At which biaxial strain in the (0001) plane does the density of CaPbF4 (R-3m) come to 5.98 g/cm³, within 0.01 g/cm³? This question is addressed by PBEsol calculations performed with VASP. The search is restricted to the discrete settings -2, -1, 0, +1 and +2 %.

Starting at -2 %, we obtain 6.00 g/cm³. The present value is too high. Because stretching a crystal usually lowers its density, the appropriate next setting is 0 %, and this yields 5.89 g/cm³.

With the target bracketed by -2 % and 0 %, the next calculation is performed at -1 %, giving 5.94 g/cm³. The target of 5.98 g/cm³ lies between the results for the adjacent settings -2 % and -1 %, yet neither falls within the tolerance. The closer of the two is -2 %, at 6.00 g/cm³, and linear interpolation places the target at approximately -1.7 %.

For reference, the complete set of runs is given below in order of execution.

| strain (%) | density (g/cm³) |
|---|---|
| -2 | 6.00 |
| 0 | 5.89 |
| -1 | 5.94 |